Screening crystals of three elements by density

Question: which of 8 crystals of three elements has a density of 11.7 g/cm³, within 0.2 g/cm³? We calculate the density one candidate at a time, using PBE in VASP.

Each candidate comes with a known mean atomic mass, shown here.

| candidate | structure | mean atomic mass (u) |
|---|---|---|
| Nb4C3N | Fmm2 | 52.71 |
| TiVO4 | Pc | 27.13 |
| In2PdPt | C2/m | 132.78 |
| CaAg2O2 | C2/c | 57.56 |
| ZnCdO2 | P3m1 | 52.45 |
| CuAuSn2 | P3m1 | 124.48 |
| Zr3HfSe8 | P1 | 90.33 |
| TlNi2Se2 | I4/mmm | 95.94 |

We pick candidates using earlier results for crystals of three elements. In that group, mean atomic masses and densities mostly rise together.

Candidate 1 is CuAuSn2. It gives 9.6 g/cm³. The result is below the target. The next candidate should have a higher mean atomic mass. We take In2PdPt, whose mean atomic mass is 132.78 u, and get 11.7 g/cm³. This is the crystal the search was after. It took two runs to find it.